For YS (rock salt), the share of S replaced by Se is varied until the lattice parameter a lies within 0.010 Å of 5.457 Å. The lattice parameter a at each setting is calculated with PET-OMAD-S in UPET 0.3.1. Runs are available only at 0, 25, 50, 75 and 100 %.

The search starts at 25 %, where the value is 5.520 Å.

This is too high, and one run does not show which way to go, so a second run is made at 50 %. It gives 5.575 Å.

That moved away from the target. The search turns to the other side, at 0 %, giving 5.458 Å.

The value falls inside the tolerance, and the search ends here.

The table below lists all runs described above in the order in which they were made.

```
share replaced (%)  a (Å)
25                  5.520
50                  5.575
0                   5.458
```